For BaCu2O2 (I4_1/amd), the task is to tune the biaxial strain in the (001) plane until the mean nearest-neighbour distance is 2.013 Å to within 0.001 Å. The calculations were done with CHGNet 0.3.0 in the chgnet package. The calculations can only be done at 0, +1, +2 and +3 %. Any answer has to come from that set.

The first run, at +3 %, gives 2.009 Å. That first value was too low, and because it came from the setting at the edge of the range, there's just one direction left to try. +2 % came next and gave 2.013 Å. That sits within the tolerance of the target, so no further runs are needed. Total: two runs.